### Matching a wanted band gap within crystals of three elements

We search 12 crystals of three elements for a band gap of 2.717 eV, within 0.200 eV. Each candidate is calculated in turn with r2SCAN in VASP 6.6.1. A separate relaxation with PBEsol gave the crystal structures used here.

For all candidates, the mean atomic mass is known in advance. It is given below.

```
candidate  structure  mean atomic mass (u)
EuIn2Si2        P4mm                 87.55
InPS4            I-4                 45.67
TiSiO4          P2/c                 23.32
Zr3GeO8         R-3m                 39.52
AlIn4As5       I-4m2                 86.09
RuSbO3           R3c                 54.17
Sc2Si2O7        C2/m                 23.46
TaAgW3            Cm                168.07
Zn3Te2Se       P-3m1                 88.39
CoCu6Pt       P4/mmm                 79.41
AlBiO4           I-4                 49.99
YScO3            R3c                 36.37
```

The choice follows a trend seen in earlier results for crystals of three elements. Those with a higher mean atomic mass mostly have a smaller band gap.

For YScO3, the first candidate, the band gap is 5.185 eV. Since the result is too high, EuIn2Si2 comes next. Its mean atomic mass of 87.55 u is higher. The calculation gives 0.000 eV. A linear estimate from the last two results points to a mean atomic mass near 60.73 u. The closest remaining candidate is RuSbO3 (54.17 u). Its result is 0.000 eV. Since the result is too low, Zr3GeO8 comes next. Its mean atomic mass of 39.52 u is lower. The calculation gives 2.701 eV. The crystal matches the target within the tolerance. The search ends.